This search covers 12 crystals that contain aluminium. The aim is a band gap of 3.504 eV, with a tolerance of 0.200 eV, and the band gap is computed with PBEsol+D3(BJ) in GPAW for one candidate at a time. We did not relax the structures with the same method. They had been relaxed with r2SCAN before these calculations.

The mean atomic mass is already known for each candidate and is listed in the table below.

| candidate | structure | mean atomic mass (u) |
|---|---|---|
| LiAlAg2 | P4/mmm | 62.4 |
| GaAlAs2 | I-42d | 61.6 |
| AlBN2 | P3m1 | 16.5 |
| AlN | P6_3/mmc | 20.5 |
| Al2Ga2InSb5 | Cm | 91.7 |
| LaAlO3 | Imma | 42.8 |
| Al4SbAs2P | P-42m | 51.3 |
| AlN | rock salt | 20.5 |
| Al2Au | antifluorite | 83.6 |
| AlIn2SbP2 | P3m1 | 73.4 |
| AlGaIn4As6 | Cm | 83.8 |
| AlAgSe2 | P-4m2 | 73.2 |

Among crystals that contain aluminium, a higher mean atomic mass has mostly gone together with a smaller band gap in earlier results. That trend helps decide which candidate to try next. Our first calculation was for Al4SbAs2P. Its band gap is 0.535 eV. The target lies higher, so we went to a crystal with a lower mean atomic mass: AlBN2, at 16.5 u, which gives 4.137 eV. Since the value is too high, we picked AlN (P6_3/mmc), which has a higher mean atomic mass of 20.5 u. The result is 3.403 eV. The target is reached by AlN (P6_3/mmc), at 3.403 eV. In total the search took three runs.